We calculate the elastic constant C44 of 12 crystals that contain strontium one by one with LDA in VASP until one reaches 78.5 GPa within 4.0 GPa. The following table shows the mean nearest-neighbour distance of each candidate, taken from earlier calculations.

| candidate | mean nearest-neighbour distance (Å) |
|---|---|
| Sr2NCl (R-3m) | 2.689 |
| SrNbSeO2 (P4/mmm) | 2.296 |
| BaSrTi2O6 (Fm-3m) | 2.116 |
| SrCaTi2O6 (Fm-3m) | 2.077 |
| SrCaO2 (R-3m) | 2.427 |
| SrS (rock salt) | 2.957 |
| SrHf2PbO6 (Fm-3m) | 2.204 |
| SrSe (rock salt) | 3.067 |
| SrNbTeO2 (P4/mmm) | 2.373 |
| Sr2ZrPbO6 (P4/mmm) | 2.225 |
| BaSrHf2O6 (Fm-3m) | 2.215 |
| BaSrZr2O6 (Fm-3m) | 2.238 |

Earlier results for crystals that contain strontium show that those with a larger mean nearest-neighbour distance mostly have a lower elastic constant C44. This guides the choice of candidates.

Our first calculation, for BaSrTi2O6, gives an elastic constant C44 of 126.7 GPa. This is too high, so we turn to a crystal with a larger mean nearest-neighbour distance: SrCaO2, with 2.427 Å, which gives 80.2 GPa. The value lies within the tolerance, so this is the crystal in question and no further candidates need checking.